## Picking from films with (11-20) faces the crystal closest to a target electron affinity

Question: which of 11 films with (11-20) faces has an electron affinity of 2.61 eV, within 0.07 eV? We calculate the electron affinity with r2SCAN in GPAW, one candidate at a time. The table lists the band gap of every candidate, taken from earlier calculations.

```json
[
  {"candidate": "CaCd2P2(11-20)", "crystal structure": "P-3m1", "film": "8.5 Å", "band gap (eV)": 1.07},
  {"candidate": "GeSnSeS(11-20)", "crystal structure": "R3m", "film": "8.0 Å", "band gap (eV)": 1.09},
  {"candidate": "CdPbTeSe(11-20)", "crystal structure": "R3m", "film": "6.4 Å", "band gap (eV)": 1.98},
  {"candidate": "Cd2HgS3(11-20)", "crystal structure": "P3m1", "film": "8.3 Å", "band gap (eV)": 1.65},
  {"candidate": "ZnPbS2(11-20)", "crystal structure": "R3m", "film": "3.9 Å", "band gap (eV)": 2.26},
  {"candidate": "CdHgSeS(11-20)", "crystal structure": "R3m", "film": "8.6 Å", "band gap (eV)": 1.39},
  {"candidate": "Si3Sn(11-20)", "crystal structure": "P3m1", "film": "4.0 Å, H-capped", "band gap (eV)": 3.02},
  {"candidate": "CsGeCl3(11-20)", "crystal structure": "R3m", "film": "7.7 Å", "band gap (eV)": 3.56},
  {"candidate": "Mg3Se2S(11-20)", "crystal structure": "P3m1", "film": "8.3 Å", "band gap (eV)": 3.53},
  {"candidate": "MgCdSeS(11-20)", "crystal structure": "P3m1", "film": "6.2 Å", "band gap (eV)": 2.76},
  {"candidate": "CdPbTeS(11-20)", "crystal structure": "R3m", "film": "8.4 Å", "band gap (eV)": 1.49}
]
```

Earlier results for films with (11-20) faces show that those with a larger band gap mostly have a smaller electron affinity. That guides the choice here.

1. ZnPbS2(11-20) first. Its electron affinity is 3.18 eV.
2. Too high, so we go to a larger band gap: Si3Sn(11-20) (3.02 eV), which gives 2.63 eV.

This is the crystal that was sought, with a value matching 2.61 eV.